Calculations with G0W0@LDA in ABINIT 10.8.3 were used to find the biaxial strain in the (0001) plane at which the band gap of BaTiO3 (R3m) came to 4.50 eV, to within 0.01 eV. The crystal structures had been relaxed with PBE before these calculations. Runs were available for 0, +1, +2 and +3 %, and only for these.

A first run was made at 0 %. It gave 4.34 eV.

The value from the first run was too low. That run had used an extreme setting, so all remaining settings lay on one side of it, and +1 % came next, giving 4.41 eV.

From the last two runs, a linear estimate placed the target near +2.3 %. Since +2 % was the closest available setting, it was used, giving 4.48 eV.

The step had been in the right direction but too short. The next run, at +3 %, went further and gave 4.54 eV.

For the target of 4.50 eV, the search stopped at the neighbouring settings +2 % and +3 %, whose results lay on opposite sides of it and outside the tolerance. Of these, +2 % came closer, with 4.48 eV. A straight-line estimate between the two gave about +2.3 %.